This entry records a search among 13 crystals that contain silicon for one with a longitudinal speed of sound of 6.25 km/s, to within 0.10 km/s. Candidates are calculated one after another using PBEsol in VASP. The mean atomic mass of each candidate, known beforehand, is given in the table below.

| candidate | structure | mean atomic mass (u) |
|---|---|---|
| Li2CdSiS4 | I-42m | 35.33 |
| Si2GeSn | P-4m2 | 61.88 |
| Mg2SiGeAs4 | I-4 | 56.13 |
| SnSiO4 | I4_1/amd | 35.13 |
| Ca12SiSn3O4 | Im-3m | 46.46 |
| Si3Pb | P-4m2 | 72.86 |
| NbPtSi | Pnma | 105.36 |
| ZnSiO3 | Pnma | 28.29 |
| Si4GePbN8 | F-43m | 36.02 |
| Li4Al4SiGe3 | P-43m | 31.81 |
| Si2PbN4 | P2_1/m | 45.63 |
| NbMoSi4 | C2/m | 50.20 |
| ZnSiN2 | R3m | 30.37 |

Previous results for crystals that contain silicon point to an opposing tendency, namely that a higher mean atomic mass mostly accompanies a lower longitudinal speed of sound. This informs the choice.

The search began with SnSiO4. Its longitudinal speed of sound came out as 7.74 km/s. The value lies above the target. The next calculation was for Mg2SiGeAs4, which has a higher mean atomic mass (56.13 u), and the result was 4.93 km/s. A linear estimate from the last two results placed the target at a mean atomic mass of about 46.27 u. The nearest candidate left was Ca12SiSn3O4 (46.46 u), which gave 5.95 km/s. The straight line through the two latest results met the target at a mean atomic mass of about 43.62 u, and Si2PbN4, at 45.63 u, was the nearest candidate left. It gave 6.31 km/s. This identifies the crystal in question, and no further candidates were examined.